Which of 13 crystals that contain aluminium has a minimum direct gap of 4.70 eV, within 0.10 eV? To answer this, the minimum direct gap of one candidate after another is calculated with vdW-DF-C09 in SIESTA. Structural relaxation was carried out in advance with r2SCAN, and the values were calculated for those structures. The table below gives the known mean atomic mass of every candidate.

| candidate | structure | mean atomic mass (u) |
|---|---|---|
| BaZrAl2O6 | P2_1/c | 37.85 |
| CaLaAlO4 | I4mm | 38.57 |
| CaHfAl2O6 | R32 | 36.85 |
| Al2GaSbP2 | Imm2 | 51.23 |
| ScAlBN3 | P3m1 | 20.79 |
| AlSb | zinc blende | 74.37 |
| CaZrAl2O6 | R32 | 28.13 |
| SrHfAl2O6 | R32 | 41.61 |
| Al2GeO4F2 | Pnma | 25.40 |
| Al3InN4 | Cm | 31.47 |
| ZrAl2PbO6 | R32 | 44.84 |
| BaHfAl2O6 | R32 | 46.58 |
| AlB5N6 | P3m1 | 13.76 |

Among crystals that contain aluminium, a higher mean atomic mass has mostly gone together with a smaller minimum direct gap in earlier results, and the search uses this as a guide.

Starting with BaZrAl2O6, we obtain 4.00 eV.

Since the last result is too low, CaZrAl2O6 is chosen next for its lower mean atomic mass of 28.13 u. The calculation gives 3.68 eV.

The result for CaZrAl2O6 went in the opposite direction to what the rule of thumb suggests, so the mean atomic mass is not the whole story. We go on with the search. To raise the value toward the target, we move to a lower mean atomic mass with AlB5N6, whose mean atomic mass is 13.76 u. Its result is 4.75 eV.

Its result matches the target of 4.70 eV within the tolerance, so the search stops after three runs with this crystal.